Finding the pressure that gives InP (zinc blende) a chosen volume per atom

This section determines the pressure that brings the volume per atom of InP (zinc blende) to 24.325 Å³ within 0.050 Å³. The calculations use Vashishta in LAMMPS 22 Jul 2025. The setting must come from the list 0, 1, 2 and 3 GPa, as these are the only values at which a run is possible.

We begin at 0 GPa and obtain 25.262 Å³.
So far the value is too high. Given that pressure lowers the volume per atom, the search turns to 2 GPa, where the calculation yields 24.621 Å³.
A linear estimate from the last two runs places the target near 2.9 GPa. We run at 3 GPa, the closest available setting, and obtain 24.339 Å³.
After three runs, the setting 3 GPa yields 24.339 Å³ and so meets the target.